Among 10 crystals of space group P1 we look for a crystal whose band gap is 0.48 eV to within 0.04 eV. Each candidate is calculated separately with rev-vdW-DF2, using VASP 6.6.1.

The table below gives the mean nearest-neighbour distance of every candidate, taken from earlier calculations.

```
candidate,mean nearest-neighbour distance (Å)
AlIn3Se4,2.55
Si2Te3S,2.36
Pd2Pt2TeSe6S,2.42
Ge3SnSe4S4,2.32
Re2S4Cl5,2.19
HfW2MoSe8,2.56
Sn8Se7S,2.74
TeH2O3,1.26
Ge4Sn4SeS7,2.52
GeSnS2,2.51
```

For crystals of space group P1, earlier results suggest that a larger mean nearest-neighbour distance usually comes with a smaller band gap, so the choice follows that trend. The calculation for Si2Te3S, the first candidate, gives a band gap of 0.53 eV. The result is above the target. The next candidate should have a larger mean nearest-neighbour distance, and GeSnS2 (mean nearest-neighbour distance 2.51 Å) gives 0.92 eV. The result for GeSnS2 moved away from the target, contrary to the rule of thumb. The mean nearest-neighbour distance is therefore not all that determines the result. The search continues. A candidate with a larger mean nearest-neighbour distance should bring the value down. The next one is Sn8Se7S, whose mean nearest-neighbour distance is 2.74 Å, and it gives 0.47 eV. Its result lies within the tolerance, so this is the crystal that was looked for.